### Searching crystals of space group Pm for a wanted effective hole mass

Which of 9 crystals of space group Pm has an effective hole mass of 4.996 mₑ, within 0.070 mₑ? We calculate the effective hole mass for one candidate at a time, with PBEsol in SIESTA. The structures used here come from an earlier relaxation with r2SCAN, a different method.

Here is the band gap of each candidate, as found in earlier calculations.

| candidate | band gap (eV) |
|---|---|
| La2C2BrN4Cl | 3.191 |
| Al6As5P | 1.268 |
| ZnGa2In2CdO8 | 0.896 |
| MgZnGa2In2O8 | 1.562 |
| Al6Sb2As3P | 0.692 |
| Cd2Ag4GeSnS8 | 0.543 |
| Zn3Cd3Te4Se2 | 0.417 |
| Mg4Ga2Ag2Se7S | 1.628 |
| AlIn3N4 | 0.442 |

Earlier results show a rule for crystals of space group Pm: if the band gap is larger, the effective hole mass is mostly larger too. The choice follows this rule. Starting with MgZnGa2In2O8, we get an effective hole mass of 1.889 mₑ. The result is below the target, so we move to a larger band gap. The crystal La2C2BrN4Cl, at 3.191 eV, gives 5.034 mₑ. So this is the crystal we wanted, found after two runs.